This section describes a search: at which biaxial strain in the (001) plane does the mean nearest-neighbour distance of BaSr3Pb4 (Cm) come to 3.341 Å, within 0.001 Å? The calculations were done with PBE, using SIESTA. We can run the calculation at -1, -0.5, 0, +0.5 and +1 %, and at no other setting.

We start at +0.5 % and obtain 3.360 Å.
The result so far is too high, and stretching a crystal usually moves its atoms apart. On that basis the search continues with 0 %, which returns 3.354 Å.
A straight line through the last two runs reaches the target at about -1.08 %. The nearest available setting is -1 %, which gives 3.341 Å.
That is close enough to the target of 3.341 Å, and the search stops after three runs.

The table below lists all of the runs described above, in the order in which they were made.

| strain (%) | mean nearest-neighbour distance (Å) |
|---|---|
| 0.5 | 3.360 |
| 0 | 3.354 |
| -1 | 3.341 |